To find the biaxial strain in its plane at which VNi3Te8 (single layer) has a film height of 3.40 Å within 0.01 Å, runs at several settings are calculated with SevenNet-0 in SevenNet 0.13.0. Calculations are available only at 0, +0.75, +1.5 and +2.25 %.

The search begins at 0 %, which gives 3.52 Å. The search began at the end of the range of settings, where the result came out too high. This leaves settings on one side only. With +0.75 % the calculation gives 3.48 Å. The last two runs, joined by a straight line, point to about +2.25 %. The nearest setting on offer is +2.25 %. It gives 3.40 Å. The result is within the tolerance, and with that the search is complete after three runs.